**Choosing the biaxial strain in the (001) plane that gives InAlSb2 (P-4m2) a wanted maximum zone-centre phonon frequency without LO shift**

At which biaxial strain in the (001) plane does the maximum zone-centre phonon frequency without LO shift of InAlSb2 (P-4m2) come to 308.66 cm⁻¹, within 0.50 cm⁻¹? This is answered with calculations in CP2K, using PBE. Runs can be carried out at -2.25, -1.5, -0.75 and 0 % and at no other settings.

The search starts at -2.25 %. The result is 311.90 cm⁻¹. With the starting setting at the edge of what is available and its result above the target, the search can only proceed in one direction. It moves to -0.75 %, where the calculation returns 304.83 cm⁻¹. A straight line through the last two runs reaches the target at about -1.56 %. The nearest available setting is -1.5 %. It gives 308.36 cm⁻¹. The result lies within the tolerance. The search took three runs in total.